## On the pressure required for a given change in volume per atom of GeSe (rock salt)

The task is to find the pressure at which the change in volume per atom of GeSe (rock salt) reaches -2.027 %, within 0.300 %. This is answered by calculations with PBEsol in GPAW 26.7.0. Calculations can be carried out only at the following settings: 1.5, 3, 4.5 and 6 GPa.

Starting at 3 GPa, the calculation gives -3.945 %. This is below the target. To learn which way to go, a second run is made at 1.5 GPa, which gives -2.071 %. This result is acceptable within the tolerance, which ends the search.